Calculations with GLLB-SC in GPAW were made one candidate at a time to find which of 10 crystals that contain zinc had a band gap of 4.5 eV, with a tolerance of 0.2 eV. All structures used here had first been relaxed with PBE. The mean atomic mass of each candidate was already known and is listed in the following table.

| candidate | structure | mean atomic mass (u) |
|---|---|---|
| Zn8Te3Se3S2 | Pm | 75.43 |
| Mg3ZnO4 | P4/mmm | 25.29 |
| ZnSiN2 | R3m | 30.37 |
| Mg3ZnSi4N8 | P1 | 22.67 |
| Zn2HgS3 | P6_3mc | 71.25 |
| MgZnCd2Te3Se | Pm | 97.03 |
| ZnCl2 | I-42d | 45.43 |
| ZnCd5Se6 | R3 | 91.77 |
| Zn6Te2Se3S | P3m1 | 76.37 |
| ZnCdHgTe3 | Cm | 126.86 |

In choosing among the candidates, use was made of earlier results for crystals that contain zinc: those with a higher mean atomic mass had mostly shown a smaller band gap.

A first calculation, for ZnSiN2, gave a band gap of 1.7 eV. Too low a value led to Mg3ZnSi4N8, whose mean atomic mass of 22.67 u was lower. The calculation gave 5.7 eV. By a linear estimate through the last two results, the target lay at a mean atomic mass of about 24.98 u. Of those not yet calculated, Mg3ZnO4, at 25.29 u, came closest. It gave 4.6 eV. This crystal was therefore the one sought, and the search ended after three runs.